We search 14 crystals of space group P-3m1 that contain sulfur for a density of 6.709 g/cm³, with a tolerance of 0.200 g/cm³, calculating one candidate at a time with PBEsol in VASP.

The mean atomic mass needs no calculation, as it is known for all candidates. It is shown in the table below.

```
candidate  mean atomic mass (u)
Zn3Se2S                    64.4
Sc3Sb2S                    68.4
Hf4BS2N                   100.4
TiCuS2                     43.9
Ti4BS2N                    35.1
CdAg2S2                    78.5
BaSr2S3                    68.1
Y3Sb2S                     90.4
Ca2MgS3                    33.4
MgPb2SeS2                  97.0
La3Sb2S                   115.4
ZnPb2SeS2                 103.8
Nb3CS2                     59.1
Mg2ZnS3                    35.0
```

Earlier results for crystals of space group P-3m1 that contain sulfur show that those with a higher mean atomic mass mostly have a higher density, and we use this to guide the choice.

1. We start with TiCuS2. Its density is calculated to be 4.978 g/cm³.
2. Too low. A higher mean atomic mass should help, so Sc3Sb2S is next, with a mean atomic mass of 68.4 u. It gives 5.205 g/cm³.
3. This is too low, so the next candidate should have a higher mean atomic mass: Y3Sb2S, with 90.4 u. It gives 5.832 g/cm³.
4. The value lies below the target, and the next choice is therefore ZnPb2SeS2, with a higher mean atomic mass of 103.8 u. Its result is 7.526 g/cm³.
5. The last two results, joined by a straight line, point to a mean atomic mass near 97.3 u. We therefore try MgPb2SeS2 (97.0 u), the nearest remaining candidate, and obtain 6.773 g/cm³.

That matches the target of 6.709 g/cm³ within the tolerance, and the search is complete after five runs.